### Finding, among crystals of space group I-4, a crystal that meets a required band gap

This section follows a search among 12 crystals of space group I-4 for a band gap of 2.0 eV, within 0.1 eV, in which the candidates are calculated one at a time with PBE in PySCF 2.15.1. All structures had first been relaxed with PBEsol, and the present calculations were carried out on these relaxed structures. What is known in advance is the mean atomic mass of each candidate, set out below.

```
candidate	mean atomic mass (u)
Ga2HgS4	67
AlInAg2Se4	84
Ga2CuAgSe4	78
AlGaHgS4	61
Al5AsP4	33
Al2CuAgSe4	68
SnSiO4	35
ZnAl2Se4	62
ZnAlGaSe4	68
Al2HgS4	55
Ag2GePbS4	78
BaSrZrTiO6	46
```

Earlier results for crystals of space group I-4 show that those with a higher mean atomic mass mostly have a smaller band gap. This guides the choice among the candidates.

Taking AlInAg2Se4 as the first candidate, we obtain a band gap of 0.5 eV.

To raise the result, a crystal with a lower mean atomic mass is chosen, namely Al2HgS4 at 55 u, and it yields 2.3 eV.

Taking the last two results as lying on a straight line, one expects the target near a mean atomic mass of 60 u. We therefore calculate AlGaHgS4, whose mean atomic mass of 61 u is the closest left, and obtain 1.9 eV.

The value lies within the tolerance, so this is the crystal the search was meant to find.